# Finding a match in Drude plasma energy among crystals that contain zirconium

The question is which of 13 crystals that contain zirconium has a Drude plasma energy of 2.822 eV, within 0.200 eV. I calculated the Drude plasma energy with PBEsol in VASP, one candidate at a time.

These are the volume per atom values from earlier calculations, one per candidate:

| candidate | structure | volume per atom (Å³) |
|---|---|---|
| ZrCo2Si2 | I4/mmm | 13.2 |
| Zr2HfCN2 | P3m1 | 12.0 |
| Zr2HfN3 | P-3m1 | 11.6 |
| ZrTiSi3Ge | C2 | 15.5 |
| ZrBr2 | fluorite | 23.9 |
| Zr2Si | I4/mcm | 18.9 |
| Zr2Ta2CN | P3m1 | 14.7 |
| Zr2TaC3 | P-3m1 | 12.1 |
| ZrAl2Ru3 | P-3m1 | 14.5 |
| ZrPdTe4 | C2/m | 26.3 |
| ZrVC2 | R-3m | 10.7 |
| Zr3MoSi2 | Fmm2 | 17.4 |
| Zr2TiN3 | I4/mmm | 11.1 |

For crystals that contain zirconium, earlier results suggest that those with a larger volume per atom mostly have a lower Drude plasma energy. That helps narrow down which candidate to try. Starting with Zr2Si, the calculated Drude plasma energy is 3.511 eV. That's above the target. Next is ZrBr2, whose volume per atom is larger at 23.9 Å³, and it gives 2.714 eV. This crystal fits 2.822 eV, which means the search is over after two runs.